### Finding the strain along [001] under uniaxial stress that gives ZrHfO4 (P-4m2) a target density

To find the strain along [001] under uniaxial stress at which ZrHfO4 (P-4m2) has a density of 8.636 g/cm³ (within 0.010 g/cm³), I ran a series of PBEsol calculations in VASP 6.6.1. No settings other than -3, -2, -1 and 0 % can be used for the runs.

At 0 %, the calculation gives 8.440 g/cm³.

Because stretching a crystal usually lowers its density, and the current value is too low, the appropriate next step is -2 %. The run there gives 8.572 g/cm³.

Linearly, the target would be reached at about -3.0 %. The nearest setting available is -3 %, and it yields 8.639 g/cm³.

This agrees with 8.636 g/cm³ within the tolerance, so no further runs are needed.

Below is a summary of every run mentioned above, listed in the order in which it was made.

```
strain (%)	density (g/cm³)
0	8.440
-2	8.572
-3	8.639
```